To determine which of 9 crystals that contain gallium has a transverse speed of sound of 3.090 km/s (tolerance 0.040 km/s), successive PBE calculations were performed in VASP, one candidate at a time.

The mean nearest-neighbour distance of each candidate, as obtained in earlier calculations, appears in the table below.

| candidate | structure | mean nearest-neighbour distance (Å) |
|---|---|---|
| GaAs | zinc blende | 2.490 |
| Ga2CO | P3m1 | 1.991 |
| GaIn2As2P | Imm2 | 2.512 |
| AlGa4Sb5 | I-4m2 | 2.693 |
| Ga2In2SbP3 | Cmm2 | 2.502 |
| Al4GaP5 | I-4m2 | 2.383 |
| GaIn3P4 | P-43m | 2.477 |
| GaIn3S6 | R3 | 2.525 |
| Al4Ga2SbAs4P | C222 | 2.469 |

The selection relied on a trend seen in earlier results for crystals that contain gallium, in which a larger mean nearest-neighbour distance usually accompanies a lower transverse speed of sound.

1. Ga2In2SbP3 was calculated first, with a transverse speed of sound of 2.636 km/s.
2. With the result below the target, the search moved to Al4GaP5, whose mean nearest-neighbour distance is smaller at 2.383 Å, and obtained 4.255 km/s.
3. Linear estimation from the two most recent results points to a mean nearest-neighbour distance of about 2.469 Å. Among the remaining crystals, Al4Ga2SbAs4P, with 2.469 Å, is closest and gave 3.109 km/s.

As the value lies within the tolerance, this is the crystal sought, found after three runs.